Here the target is a maximum zone-centre phonon frequency without LO shift of 312.3 cm⁻¹, within 30.0 cm⁻¹. There are 12 crystals that contain silicon to choose from. We work through them one at a time with PBE in VASP 6.6.1.

The table shows the volume per atom for every candidate, taken from earlier calculations.

```
candidate	structure	volume per atom (Å³)
NbSiAs	P4/nmm	16.32
WSi2	P6_222	13.62
CoSi	Pmmn	11.24
Zr2SiGe	Pmmm	18.88
ScInSi2O7	C2	12.14
ZrSi	Cmmm	18.21
Si5GeC6	P3m1	10.78
ZrTiSi2	Pmm2	16.39
VSi	Cmmm	13.00
Sc2SiGeO7	Cm	12.32
CrWSi4	Cmmm	12.92
HfPtRuSi2	I-4m2	15.63
```

Earlier results for crystals that contain silicon show a pattern. Those with a larger volume per atom mostly have a lower maximum zone-centre phonon frequency without LO shift. This guides our choice.

First up is ScInSi2O7, with a result of 1107.2 cm⁻¹. That is too high. So we pick a crystal with a larger volume per atom: Zr2SiGe, whose volume per atom is 18.88 Å³. It gives 315.5 cm⁻¹. That matches 312.3 cm⁻¹. The search ends after two runs.